### Screening crystals of space group P3m1 that contain silver for a target minimum optical phonon frequency

This search covers 12 crystals of space group P3m1 that contain silver, and the aim is a minimum optical phonon frequency of 76 cm⁻¹ within 2 cm⁻¹. Candidates are calculated one by one with PBEsol in VASP.

The table below lists the volume per atom for each candidate, taken from earlier calculations.

| candidate | volume per atom (Å³) |
|---|---|
| AlAgSe2 | 20.893 |
| CuAgBrCl | 23.331 |
| LaZnAgAs2 | 21.999 |
| Ag2BrCl | 27.109 |
| InAgAu2 | 18.156 |
| CuAgSn2 | 20.162 |
| InNiAg | 15.649 |
| LuZnAgP2 | 18.103 |
| InCuAg2 | 16.901 |
| InAgSe2 | 27.577 |
| LaAgSeO | 22.834 |
| LaAgSO | 21.377 |

Earlier results for crystals of space group P3m1 that contain silver show that those with a larger volume per atom mostly have a lower minimum optical phonon frequency, and this guides the choice.

For InAgAu2, the first candidate, the minimum optical phonon frequency comes out as 48 cm⁻¹.

Too low. Next comes InNiAg, whose volume per atom is smaller, at 15.649 Å³, and its result is 76 cm⁻¹.

Thus the crystal being looked for is found after two runs.